### Finding the biaxial strain in the (10-10) plane that gives GaIn3N4 (P3m1) a desired mean nearest-neighbour distance

The question addressed here is at which biaxial strain in the (10-10) plane the mean nearest-neighbour distance of GaIn3N4 (P3m1) reaches 2.0865 Å, within 0.0010 Å, and it is answered by PBEsol calculations in VASP 6.6.1. Calculations are available only at 0, +1.2, +2.4 and +3.6 %, so the answer can be given only in terms of these settings.

At 0 %, the initial run produces 2.0722 Å. The value obtained so far is too low, and since stretching a crystal usually moves its atoms apart, the next run was placed at +1.2 %, which gave 2.0790 Å. The last two runs, joined by a straight line, suggest that the target lies at about +2.5 %. The next run therefore uses +2.4 %, the nearest setting available, and gives 2.0859 Å. This falls within the tolerance around the target of 2.0865 Å, so the search closes after three runs.